Using SevenNet-0 in SevenNet, we calculate the volume per atom of 10 crystals of space group C2/m that contain palladium one at a time until we find one at 11.70 Å³, within 0.40 Å³.

The mean atomic mass is already known for each candidate and is listed in the table below.

```
candidate    mean atomic mass (u)
Fe2CoNi3Pd2                    70
Ni4Pd                          68
Ni2PdPt                       105
AgAu3Pd2                      152
Co2NiPdPt2                    112
In2Pd3Bi2                     138
Co2PdPt                       105
Pd3Sb4                        115
Cs2Ni2PdSe4                    90
Pd3Bi2S2                      114
```

We let earlier results guide the search. For crystals of space group C2/m that contain palladium, those with a higher mean atomic mass have mostly shown a larger volume per atom. For the first candidate, AgAu3Pd2, the result is 17.15 Å³. The target lies lower, so we went to a crystal with a lower mean atomic mass: In2Pd3Bi2, at 138 u, which gives 22.59 Å³. This is a step away from the target. In2Pd3Bi2 does not follow the rule of thumb, so the mean atomic mass cannot be the whole story. Since the value is too high, we picked Cs2Ni2PdSe4, which has a lower mean atomic mass of 90 u. The result is 28.51 Å³. For Cs2Ni2PdSe4 the value went the wrong way, which shows that the mean atomic mass alone does not decide the outcome. Since the value is too high, we picked Ni4Pd, which has a lower mean atomic mass of 68 u. The result is 11.79 Å³. This crystal meets the target within the tolerance, so no further candidates were needed after four runs.